Finding the biaxial strain in the (0001) plane that gives FeGe (P6/mmm) the maximum atomic spin moment I want

The aim is to locate the biaxial strain in the (0001) plane for which the maximum atomic spin moment of FeGe (P6/mmm) comes to 1.65 μB within 0.02 μB, using RPBE in SIESTA 5.4.2. Before these calculations, all structures had been relaxed with PBE. Runs are only possible at 0, +1, +2 and +3 %, so the answer has to come from one of those settings.

Starting at 0 %, the calculation yields 1.46 μB. The first run used the setting at the very end of the range, and its result was too low, so the search continued with the settings on the only side left, beginning with +1 %. It gave 1.49 μB.

Since the value moved the right way but fell short, +2 % comes next and gives 1.66 μB. This is close enough to the target of 1.65 μB, and the search ends after three runs.